The task is to find the thickness of a film with (110) faces at which Mo (bcc) has a density of states near the Fermi level of 0.969 states/eV per atom, within 0.010 states/eV per atom. For this, calculations are made with revPBE in FLEUR. The crystal structures used here had been relaxed beforehand with a different method, PBE. It should be kept in mind that runs are possible at 4.5, 8.9, 13.4 and 17.9 Å and at no other settings.

To begin with, a calculation is made at 17.9 Å. It gives 0.777 states/eV per atom.

A value that is too low was found at the first setting, which lies at the edge of the available range. All remaining candidates are on one side of it. 8.9 Å is therefore chosen, and the result is 0.964 states/eV per atom.

The target is therefore met within the tolerance, and the search ends here after two runs.